The question here is which of the 15 point defects in crystals that contain nitrogen comes to a change in volume per atom of 5.4 %, to within 0.3 %. Calculations are done one candidate at a time, with PET-OMAD-S in UPET.

Values of distance to the site's neighbours from earlier calculations are listed for every candidate below.

```
candidate,crystal structure,defect,mean distance to neighbours (Å)
ZrTiCN,R3m,"P-doped, cell of 28 atoms",2.399
TaNb3N4,Imm2,16.7% Bi,2.431
WN,WC type,"O-doped, cell of 36 atoms",2.300
Zr3HfCN3,Pmmm,"Ti-doped, cell of 32 atoms",2.234
Hf2NbN3,P-3m1,"Sb-doped, cell of 24 atoms",2.297
HfWN,P31m,"O-doped, cell of 27 atoms",2.157
YScAlN3,P3m1,8.33% Se,2.505
Ti2CN,R-3m,"V-doped, cell of 28 atoms",2.103
Hf2Ti2CN3,P4/mmm,"Si-doped, cell of 32 atoms",2.375
Ga6P5N,Cm,"Zn-doped, cell of 36 atoms",2.103
Al2InN3,P3m1,"Ge-doped, cell of 36 atoms",1.918
ScAl2InN4,R-3m,12.5% Si,2.002
Ga3InN4,P3m1,16.7% Sn,2.141
Al2PN,R3m,"Si-doped, cell of 28 atoms",2.357
MoSiN2,P3m1,11.1% Sn,2.056
```

Earlier results for point defects in crystals that contain nitrogen show that those with a larger distance to the site's neighbours mostly have a larger change in volume per atom, and this guided the choice of candidates.

A first calculation for P-doped ZrTiCN returns 3.4 %. With the result too low, the next choice is YScAlN3 with 8.33% Se, which has a larger distance to the site's neighbours (2.505 Å). The calculation gives 6.1 %. Taking the last two results as points on a straight line places the target at a distance to the site's neighbours near 2.478 Å. With 2.431 Å, TaNb3N4 with 16.7% Bi is the nearest remaining candidate. It gives 5.6 %. As this is close enough to the target of 5.4 %, no further crystals were examined.